Which of 12 films that contain cobalt has a density of states near the Fermi level of 0.502 states/eV per atom, within 0.010 states/eV per atom? The density of states near the Fermi level is calculated with r2SCAN in the unnamed plane-wave code, one candidate at a time.

Earlier calculations give the mean nearest-neighbour distance for each candidate, as listed below.

\begin{tabular}{lrrr}
\hline
candidate & crystal structure & film & mean nearest-neighbour distance (Å) \\
\hline
Ta10CoPtMo8(110) & – & 9 Å, Pt at the surface & 2.678 \\
CoNiSi4(100) & C2/m & 12.3 Å & 2.279 \\
Al5CoRu4(110) & P4/mmm & 8.3 Å & 2.528 \\
CoCuGe2(100) & Pmn2\_1 & 5.2 Å & 2.302 \\
Al3CoRu2(100) & Cmmm & 6.2 Å & 2.512 \\
Fe3Co5Pt2(110) & – & 10 Å, Pt at the surface & 2.414 \\
Co2CuAuSi4(010) & – & 11 Å, Au at the surface & 2.297 \\
Al3CoRhRu(010) & Amm2 & 8.3 Å & 2.497 \\
HfCo2Si2(100) & I4/mmm & 3.7 Å & 2.301 \\
CoSn2(101) & I4/mcm & 6.1 Å & 2.582 \\
Al2CoRu(110) & Heusler & 6.2 Å & 2.493 \\
CoNiSiGe(001) & P2\_1/m & 11.7 Å & 2.266 \\
\hline
\end{tabular}

Guiding the choice here is a trend from earlier results for films that contain cobalt, in which a larger mean nearest-neighbour distance mostly comes with a higher density of states near the Fermi level. Starting with CoNiSi4(100), the density of states near the Fermi level comes out as 0.239 states/eV per atom. Al3CoRhRu(010) follows, as its mean nearest-neighbour distance of 2.497 Å is larger and the last result was too low. The result is 0.545 states/eV per atom. From a linear estimate through the last two results, the target lies near a mean nearest-neighbour distance of 2.466 Å. The closest remaining candidate is Al2CoRu(110), at 2.493 Å, giving 0.666 states/eV per atom. Against the rule of thumb, Al2CoRu(110) lies further from the target, which shows that mean nearest-neighbour distance alone does not decide. The search continues. Fe3Co5Pt2(110) follows, as its mean nearest-neighbour distance of 2.414 Å is smaller and the last result was too high. The result is 0.579 states/eV per atom. Using a straight line through the last two results, the target mean nearest-neighbour distance is about 2.344 Å. Among the remaining candidates CoCuGe2(100) is closest, at 2.302 Å, and yields 0.499 states/eV per atom. This matches the target of 0.502 states/eV per atom within the tolerance, and after five runs the crystal sought has been found.